This search determines the biaxial strain in the (0001) plane that gives VBO3 (R-3c) a mean nearest-neighbour distance of 1.520 Å within 0.001 Å. Each run is a MACE-MPA-0 calculation in MACE. Only the following settings can be computed: -1, -0.5, 0, +0.5 and +1 %.

At 0 %, the first calculation gives 1.523 Å. So far the result is too high. It is known that stretching a crystal usually moves its atoms apart. This points to -1 % as the next setting, and it gives 1.517 Å.

The last two runs define a straight line that meets the target at about -0.50 %. Running at the nearest available setting, -0.5 %, gives 1.520 Å. With this result the target of 1.520 Å is met within the tolerance, after three runs in total.